The task is to find which of 9 crystals that contain tin has a formation energy of −2.1191 eV/atom, to within 0.0900 eV/atom. The formation energy is calculated for one candidate at a time with MACE-MPA-0 in MACE 0.3.16.

Previous calculations provide the volume per atom for each candidate, as follows.

| candidate | volume per atom (Å³) |
|---|---|
| CoPdSn2 (Pnnm) | 18.997 |
| Ge3Sn (P3m1) | 26.221 |
| Ba2SnPbO6 (Fm-3m) | 15.521 |
| Ge5Sn7 (P3m1) | 30.173 |
| MgSnSb2 (R3m) | 34.817 |
| Ge2SnTe3 (C2/m) | 28.837 |
| SnSiO4 (P2_12_12) | 9.988 |
| Ti2Sn3O10 (P4_2/mnm) | 11.787 |
| Sn2Pb3S5 (R-3m) | 26.325 |

Earlier results for crystals that contain tin show that those with a larger volume per atom mostly have a higher formation energy. This guides the choice of candidates.

1. The first calculation, for CoPdSn2, yields −0.2225 eV/atom.
2. Since the value is too high, the search moves to a smaller volume per atom and takes SnSiO4 (9.988 Å³), which yields −2.1319 eV/atom.

This is the crystal sought, and the search ends after two runs.